## Finding the share of Zn replaced by Mg that gives ZnS (zinc blende) a target electronic permittivity

At what share of Zn replaced by Mg does the electronic permittivity of ZnS (zinc blende) reach 4.034, within 0.070? We answer this with PBE calculations in VASP. Only 25, 50, 75 and 100 % can be used as settings for the runs.

Starting at 25 %, we obtain 5.389. Starting from an extreme setting gave a value above the target. That leaves only the settings on one side, and 50 % comes next, at 4.893. Drawing a straight line through the last two results suggests about 93 %. The nearest setting we can use is 100 %, giving 4.023. This is close enough to 4.034, and the search ends after three runs.